### Transverse speed of sound of BN (zinc blende) against share of B replaced by In, aiming for a target value

This search looks for the share of B replaced by In giving BN (zinc blende) a transverse speed of sound of 3.345 km/s, with a tolerance of 0.300 km/s. Each run is a PBEsol calculation in VASP. The set-up allows 0, 25, 50, 75 and 100 % only, so any answer has to come from one of these.

The first run, at 100 %, gives 2.769 km/s.

Value too low on the first run, at the limit of the range. With only one side left to try, 75 % is the obvious next step. It returns 3.405 km/s.

Inside the tolerance, so no further runs are needed. Two runs in all.